The task: find the biaxial strain in the (10-10) plane that gives SiGe (P-6m2) a band gap of 0.61 eV, within 0.01 eV. We use G0W0@PBE in VASP. A relaxation with r2SCAN precedes these calculations and supplies the structures. Only the settings -1.5, -1, -0.5 and 0 % are available for a run, and the search stays within them.

The first run, at 0 %, gives 0.86 eV. The search starts at the end of the available range, but the value there is too high. As a result, every remaining candidate lies on one side, and −1 % comes next. It yields 0.70 eV. A straight line through the last two runs reaches the target at about −1.56 %. The nearest available setting is −1.5 %, and it gives 0.61 eV. That is close enough to the target of 0.61 eV, and the search ends here.